**Search among crystals that contain germanium for a target band gap**

Among 11 crystals that contain germanium, one with a band gap of 1.40 eV, within 0.20 eV, was sought. Each candidate was calculated in turn with PW91 in ABINIT 10.8.3. The structures used here came from an earlier relaxation with PBE.

Each candidate's mean atomic mass, known beforehand, is given in the table below.

```
candidate         mean atomic mass (u)
Si4Ge (Imma)                     36.99
HfGeO4 (Cmmm)                    52.52
HfSiGeSn3N8 (Pm)                 53.39
SiGeSn3C3 (R3m)                  61.61
SiGeC14 (Imm2)                   16.80
Hf2GeSn3N8 (Pm)                  64.13
Zr2GeO6 (C2)                     39.01
Si2GeO6 (C2)                     24.98
Zr3GeO8 (C2/m)                   39.52
Si2GeSn3N8 (Pm)                  42.64
GeSnO4 (Cmmm)                    42.56
```

The candidates were ordered using earlier results for crystals that contain germanium: in those, a higher mean atomic mass mostly meant a smaller band gap.

Hf2GeSn3N8 came first and gave a band gap of 0.73 eV.

This was too low, so a crystal with a lower mean atomic mass came next: SiGeSn3C3, whose mean atomic mass was 61.61 u. It gave 0.00 eV.

With SiGeSn3C3, the result moved away from the target despite its mean atomic mass. The rule of thumb did not hold here, and the search went on. Since the value fell short of the target, HfGeO4, with its lower mean atomic mass of 52.52 u, was taken next, giving 1.51 eV.

The crystal sought had been found, after three runs.